### Tuning the lattice parameter a of GaInSb2 (P3m1) by share of In replaced by Al

For GaInSb2 (P3m1), the aim is a lattice parameter a of 4.362 Å within 0.006 Å, reached by varying the share of In replaced by Al. The runs use PET-OMAD-S in UPET 0.3.1. Runs can be carried out at 0, 33.3, 66.7 and 100 %, and at no other setting.

A first calculation at 0 % yields 4.445 Å. The value from the first run, made at the end of the available range, is too high. The search accordingly moves to the settings that remain on one side, beginning with 33.3 %, which gives 4.402 Å.

A linear estimate from the last two results places the target near 64 %. The closest setting available, 66.7 %, yields 4.362 Å. With the result inside the tolerance, the search is complete after three runs.